This memo describes a search for the pressure at which ZrMoO5 (I4mm) has a minimum direct gap of 0.948 eV, within 0.010 eV. Each run is a calculation with PBEsol in GPAW. Only the settings 0, 4, 8 and 12 GPa can be used for the calculations.

The first run, at 0 GPa, gives 0.809 eV.

The starting setting sat at the edge of what is available, and the value it produced is too low. That leaves only settings on one side. Running 8 GPa next gives 0.947 eV. With this result inside the tolerance, the search for 0.948 eV is complete after two runs.